### Finding the thickness of a film with (11-20) faces that gives HfNbC2 (P-6m2) the wanted mean nearest-neighbour distance

For HfNbC2 (P-6m2), the mean nearest-neighbour distance is to be brought to 2.18 Å, within 0.01 Å, by varying the thickness of a film with (11-20) faces. Calculations with PET-MAD-S 1.6 in UPET 0.3.1 supply the values. No setting other than 4.8, 6.4, 8 and 9.6 Å is available for a run.

A first calculation at 8 Å yields 2.16 Å. A second point is needed, as the first is too low and says nothing about the trend. At 6.4 Å the value is 2.13 Å. As the previous step went in the wrong direction, the next run is made on the other side, at 9.6 Å. It gives 2.18 Å. This is within the tolerance, and the search ends.